**Finding the biaxial strain in the (001) plane at which BaHf2PbO6 (P4/mmm) reaches the wanted minimum direct gap**

We look for the biaxial strain in the (001) plane at which BaHf2PbO6 (P4/mmm) has a minimum direct gap of 4.86 eV, within 0.01 eV. All runs use HSE06@PBE in GPAW 26.7.0. The crystal structures were relaxed beforehand with r2SCAN. Calculations can be run at -2.4, -1.6, -0.8 and 0 % and at no other settings.

The first result, at -2.4 %, is 4.76 eV. Result of the first run: too low, at the end of the range of settings. The search therefore continues on the one remaining side, with -0.8 %, which gives 4.83 eV. A straight line through the last two runs reaches the target at about -0.11 %. The nearest available setting, 0 %, gives 4.86 eV. That lies within tolerance of the target of 4.86 eV. The search ends after three runs.